**Locating the thickness of a film with (110) faces at which InP (zinc blende) attains a prescribed electron affinity**

We ask what thickness of a film with (110) faces brings the electron affinity of InP (zinc blende) to 3.79 eV, allowing a deviation of 0.04 eV. The answer is sought through calculations with HSE06@PBE in GPAW. The crystal structures used here had been relaxed beforehand with PBE. The calculations, however, can be carried out only at the settings 4.2, 8.4, 12.6 and 16.9 Å, and the answer must therefore be sought among these values.

At 16.9 Å, the starting point, the result is 4.08 eV. The search began at an end of the available settings, where the result proved too high. With every remaining option on the opposite side, the natural next step was 12.6 Å, and it produced 3.98 eV. The direction was right but the step too small, so the next run is made further on, at 4.2 Å, and gives 3.36 eV. Because the target lies between what 4.2 Å and 12.6 Å give, a run at the intermediate setting 8.4 Å follows, with the result 3.80 eV. This meets the target 3.79 eV within the tolerance, which concludes the search after four runs.